Here we look for a crystal with an effective hole mass of 1.44 mₑ, within 0.03 mₑ, among 11 crystals that contain antimony. One candidate at a time is calculated with PBEsol using the unnamed plane-wave code. Earlier calculations give the band gap of each candidate, listed in the table below.

| candidate | structure | band gap (eV) |
|---|---|---|
| Al2Ga2SbAs2P | Cm | 0.516 |
| Al2Ga2SbAs3 | Amm2 | 0.308 |
| B4SbAsP2 | Cm | 0.506 |
| ScAl2SbO6 | R3 | 2.674 |
| BaSrCa2Sb2O | I4mm | 0.531 |
| Y2BiSb3Br2O8 | I4mm | 0.670 |
| Al2InSbP2 | P3m1 | 0.509 |
| InSb2BrO4 | P4/mmm | 0.816 |
| Al4SbAsP2 | Pmm2 | 0.454 |
| Al6SbAs3P2 | P3m1 | 0.426 |
| B3SbAsP | Cm | 0.580 |

For crystals that contain antimony, earlier results show a common pattern: when the band gap is larger, the effective hole mass is mostly larger as well. Let's use that to pick candidates. The first candidate is B4SbAsP2, and its effective hole mass comes out as 0.26 mₑ. Because the result is too low, we choose InSb2BrO4, whose band gap of 0.816 eV is larger. Its result is 0.70 mₑ. That falls short, so the next candidate is ScAl2SbO6, with a larger band gap of 2.674 eV. Its result is 1.46 mₑ. This crystal matches the target, which ends the search after three runs.